Which of 12 crystals of space group I-42m has a minimum direct gap of 0.5 eV, within 0.1 eV? This is answered by calculating the minimum direct gap of one candidate at a time, with PBEsol in GPAW. For each candidate, the formation energy is already known from previous calculations. These values are listed below.

| candidate | formation energy (eV/atom) |
|---|---|
| Zr3TiO8 | -3.42 |
| Zn2InAgTe4 | -0.31 |
| Al3InAs4 | -0.37 |
| Na2CdSiS4 | -0.88 |
| CdCu2SiSe4 | -0.36 |
| AlIn3P4 | -0.31 |
| Rb2ScInSe4 | -1.17 |
| K3TaO8 | -1.49 |
| NiSi3P4 | -0.28 |
| Zr3TiSe8 | -1.05 |
| HfTiSn2O8 | -2.47 |
| Zr3TiS8 | -1.35 |

Within crystals of space group I-42m, previous results show an opposite trend between the two properties: as the formation energy increases, the minimum direct gap mostly decreases. The next candidate is chosen with this in mind.

1. The search begins with K3TaO8, which gives 3.4 eV.
2. The last result is too high, so a crystal with a higher formation energy is next: Zn2InAgTe4, whose formation energy is -0.31 eV/atom. It gives 0.6 eV.

It matches the target of 0.5 eV, so the search ends here.